Problem: which of 9 crystals of three elements has a maximum zone-centre phonon frequency without LO shift of 776.75 cm⁻¹, to within 20.00 cm⁻¹? We calculate the maximum zone-centre phonon frequency without LO shift with PBE in GPAW, one candidate at a time. Earlier calculations give the volume per atom of each candidate, as listed in the table below.

| candidate | structure | volume per atom (Å³) |
|---|---|---|
| GaAl3As4 | P-4m2 | 23.69 |
| SiGeS4 | I-4 | 24.25 |
| ZnGeN2 | P3m1 | 11.98 |
| CdSiN2 | P3m1 | 12.44 |
| MgSc2Tl | Heusler | 22.76 |
| Mg2CuGe | F-43m | 17.65 |
| SrMgCl4 | R-3m | 25.30 |
| SrCuF3 | P2/m | 21.52 |
| WSiC2 | R3m | 11.78 |

Earlier results for crystals of three elements show that those with a larger volume per atom mostly have a lower maximum zone-centre phonon frequency without LO shift. We use this to decide which candidate to try next.

1. The first candidate is ZnGeN2, and its maximum zone-centre phonon frequency without LO shift comes out as 753.94 cm⁻¹.
2. With the value too low, the next choice is WSiC2, which has a smaller volume per atom of 11.78 Å³ and gives 767.71 cm⁻¹.

This crystal matches the target of 776.75 cm⁻¹, and the search ends after two runs.